## Minimum direct gap across crystals of space group P3m1: locating a match

Task: among 10 crystals of space group P3m1, find one with a minimum direct gap of 1.14 eV, within 0.10 eV. The minimum direct gap is calculated one candidate at a time with LDA in VASP. Structures come from an earlier relaxation with PBEsol.

Already at hand is the mean atomic mass of every candidate:

```json
[
  {"candidate": "CuAgBrCl", "mean atomic mass (u)": 72},
  {"candidate": "Zn5CdTe5Se", "mean atomic mass (u)": 96},
  {"candidate": "ScAlN2", "mean atomic mass (u)": 25},
  {"candidate": "SiGe", "mean atomic mass (u)": 50},
  {"candidate": "CsTiTlF6", "mean atomic mass (u)": 55},
  {"candidate": "GaAlN2", "mean atomic mass (u)": 31},
  {"candidate": "CaZnO2", "mean atomic mass (u)": 34},
  {"candidate": "MgZnGeO3", "mean atomic mass (u)": 35},
  {"candidate": "Cu5AuI6", "mean atomic mass (u)": 106},
  {"candidate": "MgZnSnO3", "mean atomic mass (u)": 43}
]
```

For crystals of space group P3m1, a higher mean atomic mass has mostly come with a smaller minimum direct gap in earlier results, and the choice uses this.

A first run on CuAgBrCl returns a minimum direct gap of 0.27 eV.

To bring the value up, the next candidate has a lower mean atomic mass: SiGe (50 u). It returns 0.64 eV.

The last result is below the target, so the search moves to a lower mean atomic mass. MgZnGeO3, with 35 u, gives 1.12 eV.

That matches 1.14 eV within the tolerance, so this is the crystal.